Which of 13 crystals of three elements has a Debye temperature of 116.97 K, within 20.00 K? To find out, the Debye temperature is calculated with SevenNet-l3i5 in SevenNet 0.13.0 for one candidate at a time. Already available for all candidates is the mean atomic mass, listed in the following table.

```
candidate                  mean atomic mass (u)
Ca3HgO4 (P4/mmm)                          48.10
Na2ZnTe2 (P2_1/c)                         73.31
YInN2 (I4_1/amd)                          57.94
HgGeH6 (Fm-3m)                            34.91
LaCr2B6 (Immm)                            34.20
NaAgSe (P4/mmm)                           69.94
RbNiF3 (cubic perovskite)                 40.23
MoTeBr (F-43m)                           101.15
NaAuO (Cmme)                              78.65
Nb4VN5 (I4/m)                             49.26
CsRbBr2 (P4/mmm)                          94.55
Al3Te2S (P-3m1)                           61.37
Hf3Ge3N8 (R-3m)                           61.82
```

Previous results for crystals of three elements indicate that a higher mean atomic mass mostly comes with a lower Debye temperature. Candidates are chosen with this in mind.

The search starts with NaAgSe. Its Debye temperature is 164.22 K.

Since the value exceeds the target, the search moves to Na2ZnTe2, whose mean atomic mass of 73.31 u is higher. Its result is 146.11 K.

This is too high, so a crystal with a higher mean atomic mass comes next: CsRbBr2, with 94.55 u. It gives 119.27 K.

That matches the target of 116.97 K within the tolerance, so this is the crystal that was looked for.